For Bi2Sb2Te3Se3 (Cm), we look for the pressure at which the lattice parameter a comes to 20.22 Å, allowing 0.04 Å either way. We use PET-MAD-S 1.6+D3(BJ) in UPET for each calculation. Only the settings 0, 1.5, 3 and 4.5 GPa can be used for the runs, so we have to pick from this list.

The calculation at 1.5 GPa comes first and gives 19.80 Å. The current result is too low. We can use what we know, namely that pressure usually shortens the lattice parameters, to pick 0 GPa as the next setting. It gives 20.20 Å. This falls within the tolerance, so the search is finished.